## A target ionisation energy among films with (001) faces

Which crystal, of 12 films with (001) faces, reaches an ionisation energy of 3.80 eV, within 0.20 eV? Candidates are calculated singly with PBE in VASP 6.6.1. Atomic positions and cells were first relaxed with PBEsol. Earlier calculations give the band gap of each candidate:

| candidate | crystal structure | film | band gap (eV) |
|---|---|---|---|
| Ge(001) | P4_32_12 | 10.5 Å, H-capped | 1.186 |
| MoPbO4(001) | I4_1/a | 12.0 Å | 2.525 |
| LiMgN(001) | Pnma | 10.0 Å | 0.421 |
| Hf3V2O10(001) | – | 8 Å, V at the surface | 0.833 |
| PbF2(001) | P2_12_12_1 | 16.1 Å | 4.148 |
| Hf3Si2O10(001) | – | 8 Å, Si at the surface | 3.432 |
| Sc2AlN3(001) | Immm | 9.2 Å | 0.879 |
| MgTi2O5(001) | Cmcm | 10.0 Å | 2.260 |
| HfSO(001) | P2_13 | 8.4 Å | 2.184 |
| Al2Ge2O7(001) | C2/c | 13.7 Å | 3.443 |
| LuVO4(001) | I4_1/a | 11.0 Å | 2.519 |
| MgSnS2(001) | – | 10 Å, Sn at the surface | 0.677 |

Among films with (001) faces, a larger band gap has mostly gone with a higher ionisation energy in earlier results. The choice follows this trend.

The first candidate is MoPbO4(001), with an ionisation energy of 6.96 eV.

That is too high, so the next candidate has a smaller band gap: LiMgN(001), at 0.421 eV. It gives 2.88 eV.

By a straight line through the two latest results, the target lies near a band gap of 0.895 eV. Sc2AlN3(001), at 0.879 eV, is nearest and gives 3.28 eV.

The last two results, joined by a straight line, reach the target at a band gap of about 1.474 eV. Of those left, Ge(001) (1.186 eV) is closest. It gives 5.05 eV.

The search stops here. Judging by the results and the rule that guided the search, a crystal with 3.80 eV should have a band gap from 0.879 eV to 1.186 eV. No candidate still untried has a band gap in that window. The closest was Sc2AlN3(001), with 3.28 eV.